## Selection of a crystal with a required maximum zone-centre phonon frequency without LO shift from crystals of four elements

From a set of 8 crystals of four elements, a crystal with a maximum zone-centre phonon frequency without LO shift of 305 cm⁻¹ (tolerance 10 cm⁻¹) is sought. The calculations are carried out with MACE-MPA-0 in MACE, for one candidate at a time.

The bulk modulus of each candidate is known from earlier calculations and is listed below.

| candidate | structure | bulk modulus (GPa) |
|---|---|---|
| Al2GaInSb4 | Pm | 48 |
| GaInBi2S6 | P-6m2 | 59 |
| GaIn2Sb2As | P3m1 | 46 |
| NbW2CN2 | Pm | 294 |
| Pd3Ru3Si2Ge | P-6 | 186 |
| YSc2In2N5 | R3m | 169 |
| Ba2ZrSnO6 | Fm-3m | 141 |
| Mg2Zn2CdTe5 | Imm2 | 39 |

Previous results for crystals of four elements suggest that the maximum zone-centre phonon frequency without LO shift is mostly higher when the bulk modulus is higher, and the candidates are chosen accordingly.

The search begins with Mg2Zn2CdTe5, for which the calculated maximum zone-centre phonon frequency without LO shift is 261 cm⁻¹.

This lies below the target. With its higher bulk modulus of 48 GPa, Al2GaInSb4 is calculated next and gives 288 cm⁻¹.

With the value too low, Ba2ZrSnO6 is chosen next for its higher bulk modulus of 141 GPa. The calculation returns 716 cm⁻¹.

With the value too high, GaInBi2S6 is chosen next for its lower bulk modulus of 59 GPa. The calculation returns 320 cm⁻¹.

After four runs, the search is closed without a result. The rule used to select candidates, taken together with the values already computed, places the required bulk modulus between 48 GPa and 59 GPa. No untried candidate lies in this range. Of the crystals examined, GaInBi2S6 came nearest, with 320 cm⁻¹.